## A crystal with a chosen Young's modulus among crystals of space group R-3

Here is how I searched the 14 crystals of space group R-3 for one with a Young's modulus of 34.2 GPa, to within 8.0 GPa. Each Young's modulus was calculated separately with MACE-MPA-0+D3(BJ) in MACE 0.3.16.

Each candidate's formation energy was already available from earlier calculations, and the table below lists them.

| candidate | formation energy (eV/atom) |
|---|---|
| LaMg2TaO6 | -3.1172 |
| Li2ReCl6 | -1.3656 |
| LaTaSn2O6 | -2.5114 |
| YAlO3 | -3.4076 |
| ScAlO3 | -3.4607 |
| GePTe3 | 0.0915 |
| Ba6Na2TaBiO12 | -2.6237 |
| AlGaBi2O6 | -2.0238 |
| Ca2ScBiO6 | -2.6792 |
| InGeTe3 | -0.1708 |
| NbCuO3 | -1.9096 |
| Li2NbSbO6 | -2.2902 |
| GeBiTe3 | -0.1602 |
| NaLiN2O6 | -1.1928 |

In earlier results for crystals of space group R-3, the ones with a higher formation energy mostly have a lower Young's modulus, so I picked candidates with that in mind. I started with YAlO3, whose Young's modulus came out at 189.8 GPa. Being too high, the result pointed to a crystal with a higher formation energy. That was NaLiN2O6, at -1.1928 eV/atom, with a result of 52.5 GPa. To bring the value down, the next candidate needed a higher formation energy, so I took InGeTe3 (-0.1708 eV/atom), which gave 36.5 GPa. That matches 34.2 GPa, so this crystal is the one the search was after.